## Selecting from films that contain palladium by work function

We search 12 films that contain palladium for a work function of 4.5 eV, within 0.1 eV, with one PBEsol calculation in VASP per candidate. From earlier calculations, the candidates have the following mean nearest-neighbour distances.

```
candidate          crystal structure                     film  mean nearest-neighbour distance (Å)
PdIrGe(100)                   P4/nmm                    7.7 Å                               2.4685
Hf3Ni5Pd2Si5(110)                  –  10 Å, Pd at the surface                               2.3763
LuPd3(111)                Cu3Au type                    4.6 Å                               2.7597
PdSe2(001)                      Pa-3                    6.2 Å                               2.4649
Pd4S(001)                    P-42_1c                    8.3 Å                               2.2877
PdSeS(010)                    P2_1/c                   11.5 Å                               2.2627
MnPdGe(10-10)                  P-62m                   16.3 Å                               2.5334
AuPdSn6Bi2(001)                   P2                    5.9 Å                               2.7940
Co3Pd(100)                      Imm2                    3.9 Å                               2.3467
PdPtSiGe(010)                 P2_1/m                    7.2 Å                               2.4069
ZrAuPd(110)                        –  10 Å, Pd at the surface                               2.7220
Mg2ZnPd(110)                  P4/mmm                    9.1 Å                               2.7117
```

Previous results for films that contain palladium link a larger mean nearest-neighbour distance mostly to a smaller work function, and the choice is based on this.

PdIrGe(100) comes first and gives 5.0 eV.

Since the result is too high, we turn to a larger mean nearest-neighbour distance and take Mg2ZnPd(110) (2.7117 Å). It gives 4.0 eV.

A straight line through the last two results puts the target at a mean nearest-neighbour distance of about 2.5901 Å. Of those left, MnPdGe(10-10) (2.5334 Å) comes nearest and gives 4.5 eV.

This is the crystal sought, and the search ends.